Selecting among crystals of space group R3m that contain carbon by effective electron mass

Target: an effective electron mass of 2.21 mₑ, within 0.07 mₑ. Candidates: 9 crystals of space group R3m that contain carbon. Method: GFN1-xTB in tblite, one crystal per run.

From earlier calculations, the band gap of each candidate is already known:

```
candidate   band gap (eV)
ZrSi4C5             0.889
TiSi3C4             0.678
Si3GePbC5           1.587
GeC                 3.017
Si8GeSnC10          2.042
TiSi6C7             0.397
Ge4PbC5             1.804
ZrSi8SnC10          0.529
Si2Ge2PbC5          1.739
```

In earlier results for crystals of space group R3m that contain carbon, candidates with a larger band gap mostly showed a smaller effective electron mass. That trend guides the selection here.

Starting with Si2Ge2PbC5, we obtain 0.61 mₑ. The result falls short, so we pick TiSi3C4, with a smaller band gap of 0.678 eV. Its result is 2.20 mₑ. This crystal meets the target of 2.21 mₑ within the tolerance, so it is the one we were looking for, found after two runs.